The question is which of 17 crystals of space group I4/mmm has an elastic constant C13 of 120 GPa, within 7 GPa. It is answered by calculating the elastic constant C13 of the candidates one by one, with r2SCAN in the unnamed plane-wave code. Earlier calculations have provided the volume per atom of all candidates. They are collected in the following table.

```
candidate    volume per atom (Å³)
SrGe4                        22.6
PtRhRu2                      14.0
TaNi3                        12.0
Sc2Zn4FeGe2                  16.9
TaNb6                        18.0
SrO2                         13.9
VSi2                         12.6
Mg                           22.5
Na                           37.7
Ta3NbC4                      11.1
HfTi2C3                      11.0
Na4LiBr5                     25.3
LiAgO                        13.2
La3TeS2                      28.6
Ti2MoCN2                      9.8
HfTa3C4                      11.4
Zr3CN2                       12.4
```

Among crystals of space group I4/mmm, a larger volume per atom has mostly been found together with a lower elastic constant C13 in earlier results. The search is guided by this rule.

First, VSi2 is calculated, and a value of 92 GPa is found. The value is too low. The next candidate is therefore Ti2MoCN2, whose volume per atom of 9.8 Å³ is smaller, and 130 GPa is found for it. By a linear estimate through the last two points, a volume per atom of about 10.5 Å³ would be needed. Of the candidates not yet calculated, HfTi2C3 comes nearest, at 11.0 Å³, and its result is 116 GPa. Since the result is close enough to the target, 120 GPa, this crystal is taken as the answer.